## Searching among crystals that contain gallium for a chosen formation energy

The search covers 12 crystals that contain gallium, with the goal of a formation energy of −0.292 eV/atom within 0.070 eV/atom. One candidate at a time is calculated with LDA, run in SIESTA. Previous calculations supply the mean nearest-neighbour distance of all candidates, as shown in the table below.

```
candidate              mean nearest-neighbour distance (Å)
Ga4AsN3 (Cm)                                         2.015
ZrGa2 (Cmcm)                                         2.709
AlGaIn2N4 (Pm)                                       1.954
GaInSb2Te2Se4 (Cm)                                   2.788
GaInBiAs (R3m)                                       2.564
TiZnGaIr (F-43m)                                     2.622
Sc2GaInO6 (P-6m2)                                    2.017
Al4GaN5 (Imm2)                                       1.882
LiGaAu (half-Heusler)                                2.579
Ga2SeO2 (I4/mmm)                                     2.197
Ga3SbAs2P2 (Cm)                                      2.409
Ga8Te3Se3S2 (Pm)                                     2.439
```

In earlier results for crystals that contain gallium, candidates with a larger mean nearest-neighbour distance have mostly had a higher formation energy. This is used here to narrow the choice.

The first candidate is AlGaIn2N4, and its formation energy comes out as −0.805 eV/atom. The result lies below the target, so the next choice is Sc2GaInO6, with a larger mean nearest-neighbour distance of 2.017 Å. This gives −2.952 eV/atom. The result for Sc2GaInO6 went in the opposite direction to what the rule of thumb suggests, so the mean nearest-neighbour distance is not the whole story. We go on with the search. To raise the value toward the target, we move to a larger mean nearest-neighbour distance with GaInSb2Te2Se4, whose mean nearest-neighbour distance is 2.788 Å. Its result is −0.297 eV/atom. GaInSb2Te2Se4 meets the target of −0.292 eV/atom with −0.297 eV/atom, after three runs.